Using PBEsol in VASP, I searched for the biaxial strain in the (11-20) plane at which BP (wurtzite) has a mean nearest-neighbour distance of 1.9180 Å, within 0.0030 Å. Runs were only possible at -3.6, -2.4, -1.2 and 0 %, so the answer is limited to those points.

Starting at 0 %, the result is 1.9524 Å. The value so far is too high. Since stretching a crystal usually moves its atoms apart, the next setting to try is -1.2 %, which gave 1.9339 Å.

The last two results, joined by a straight line, hit the target at roughly -2.2 %. So next is -2.4 %, giving 1.9162 Å. Close enough: the result is within tolerance, and three runs were needed in total.